The task is to find, among 11 crystals that contain hafnium, a crystal whose Young's modulus is 59.38 GPa to within 7.00 GPa. I run SevenNet-l3i5 calculations in SevenNet for one candidate after another.

The following table lists the volume per atom for every candidate, as known from earlier calculations.

| candidate | volume per atom (Å³) |
|---|---|
| NaLaHf2O6 (P4/mmm) | 13.83 |
| Ba2HfTiO6 (Fm-3m) | 13.96 |
| HfTiV2O8 (Pm) | 17.87 |
| Hf2Ti2Si3Ge (Pm) | 16.49 |
| Sr2HfSnO6 (P4/m) | 13.87 |
| ZrHf3V2Re6 (P3m1) | 17.23 |
| HfNbO4 (I-4m2) | 13.98 |
| HfNbSiC (R3m) | 14.87 |
| HfC (rock salt) | 12.57 |
| HfGeSe4 (I4_1/a) | 23.61 |
| HfTiN2O (Cc) | 11.66 |

I choose the next candidate using a trend from earlier results: in crystals that contain hafnium, a larger volume per atom mostly comes with a lower Young's modulus.

1. For Hf2Ti2Si3Ge, the first crystal I calculate, the result is 177.37 GPa.
2. Too high, so the next candidate should have a larger volume per atom. I pick HfTiV2O8, with 17.87 Å³, which gives 63.58 GPa.

So this is the crystal the search was after, and I stop here.